The pressure is sought at which the lattice parameter a of CaCu2O2 (I4_1/amd) comes to 5.241 Å, to within 0.040 Å. Runs use PBE with VASP 6.6.1. The entries for this crystal cover 0, 5, 10, 15 and 20 GPa and no other settings.

First run: 20 GPa, giving 4.865 Å. So far the value is too low. It is known that pressure usually shortens the lattice parameters. Accordingly 10 GPa is tried next and yields 5.044 Å.

The last two results, joined by a straight line, point to about -1.0 GPa. At 0 GPa, the nearest setting, the result is 5.351 Å. By linear estimate from the last two runs, the target lies near 3.6 GPa. The run at 5 GPa, the closest setting available, gives 5.172 Å. Settings 0 GPa and 5 GPa are adjacent and their results enclose the target of 5.241 Å. Neither lies within the tolerance, so the search ends without a match. The nearest result is 5.172 Å, from 5 GPa. Interpolating linearly gives about 3.1 GPa.